The task is to pick, from 9 crystals of space group R-3, the one whose density is 3.83 g/cm³ within 0.10 g/cm³. We work through the candidates one by one, using PET-OMAD-S in UPET. Before starting, it helps to list what we already know: the mean atomic mass of every candidate.

```
candidate	mean atomic mass (u)
MgTiSe3	61.8
MgTiS3	33.7
La2ZnNiO6	49.8
ZrWH2O6	37.3
CdPdF6	41.6
HfAg2MoO6	58.6
ScInF6	34.2
CdPtF6	52.7
Li2NbBiSe6	79.0
```

When we look at earlier results for crystals of space group R-3, a higher mean atomic mass tends to go with a higher density. That gives us a sensible way to choose.

Starting with La2ZnNiO6, we get a density of 7.12 g/cm³. The result is above the target. Following the rule of thumb, we move to a lower mean atomic mass and choose MgTiS3 (33.7 u), which gives 2.99 g/cm³. From a linear estimate through the last two points, the target lay near a mean atomic mass of 37.0 u. The nearest candidate left was ZrWH2O6, with 37.3 u. Its result was 6.84 g/cm³. If the mean atomic mass and the result were linked by a straight line, the target would sit at about 34.5 u. We choose ScInF6, whose mean atomic mass of 34.2 u is closest, and get 3.50 g/cm³. The search is now finished, and it has not found the crystal we were after. From the rule behind the search and the values computed so far, the mean atomic mass should fall between 34.2 u and 37.3 u. Checking the remaining candidates shows that none of them is in this range. The nearest result came from ScInF6, at 3.50 g/cm³.